Which of these 13 crystals of three elements has an effective electron mass of 0.47 mₑ, to within 0.04 mₑ? To find out, we calculate the effective electron mass for one candidate at a time, using WC in FLEUR. The atomic positions and cell shapes come from an earlier relaxation with PBE.

For each candidate, the minimum direct gap is already known from earlier calculations. The table that follows lists them.

| candidate | structure | minimum direct gap (eV) |
|---|---|---|
| Na3Li2Cl5 | C2/m | 5.1 |
| AlBi3O6 | R3 | 2.5 |
| CaAs2O6 | P-31m | 3.6 |
| LaLuO3 | P3m1 | 4.3 |
| LiInO2 | P-6m2 | 0.7 |
| GaBiO3 | P6_3/mmc | 1.7 |
| Al2SbP | R3m | 0.3 |
| Sr4Sb2O | I4/mmm | 1.1 |
| CdAs2O6 | P-31m | 2.1 |
| Ge2PbTe3 | P-3m1 | 0.5 |
| BaSrF4 | R-3m | 6.6 |
| PbZrO3 | I4/mcm | 2.2 |
| MgZnO2 | P3m1 | 1.6 |

Let us use what is already known about crystals of three elements. For these crystals, earlier results show that a larger minimum direct gap mostly comes with a larger effective electron mass, and this helps us decide which candidate to try. Our first choice is Ge2PbTe3, and the calculation gives 0.10 mₑ. Too low. So the next pick has a larger minimum direct gap. PbZrO3, with 2.2 eV, gives 0.30 mₑ. A linear estimate from the last two results suggests a minimum direct gap of about 3.6 eV. Among the crystals still left, CaAs2O6 is nearest, at 3.6 eV. Its result is 0.45 mₑ. We can stop here: this crystal meets the target of 0.47 mₑ.